Calculations with LDA in SIESTA are used to search 11 crystals of space group R3m that contain carbon for one whose formation energy comes to −0.691 eV/atom, allowing a deviation of 0.090 eV/atom, with one candidate calculated at a time.

For each of the candidates, the volume per atom is known from previous calculations, as summarised in the table that follows.

| candidate | volume per atom (Å³) |
|---|---|
| HfNbCN | 11.131 |
| Si4Ge4PbC | 20.210 |
| HfSi4Ge4C | 18.916 |
| ZrHfC | 15.950 |
| In4GeC2 | 19.631 |
| ZrTaCN | 11.261 |
| GeSn4C3 | 18.503 |
| TiTaCN | 10.020 |
| HfTaCN | 11.050 |
| ZrVC | 13.283 |
| Ti7TaC4 | 12.774 |

The choice of candidates is guided by earlier results for crystals of space group R3m that contain carbon, in which the formation energy is mostly higher where the volume per atom is larger.

The first candidate is ZrTaCN, and its formation energy is calculated to be −1.493 eV/atom. The result is too low, so a candidate with a larger volume per atom is needed, and ZrHfC, at 15.950 Å³, gives −0.728 eV/atom. This crystal is therefore the one that was sought, and the search ends here.